Finding the biaxial strain in the (100) plane that gives GaIn3S4 (Cm) a chosen density

We want to find the biaxial strain in the (100) plane at which GaIn3S4 (Cm) has a density of 4.372 g/cm³, within 0.010 g/cm³. To find it, we use calculations with r2SCAN+D3(BJ), carried out in VASP. Calculations are available only at the following settings: -2, -1, 0, +1 and +2 %.

At 0 %, the first calculation gives 4.478 g/cm³. The value so far is too high. Since stretching a crystal usually lowers its density, the next setting should lie on the side this indicates, so we try +2 %. It gives 4.368 g/cm³. The search therefore ends after two runs, since the result is within the tolerance. By interpolation between the runs, we can estimate that exactly 4.372 g/cm³ is reached at about +1.93 %.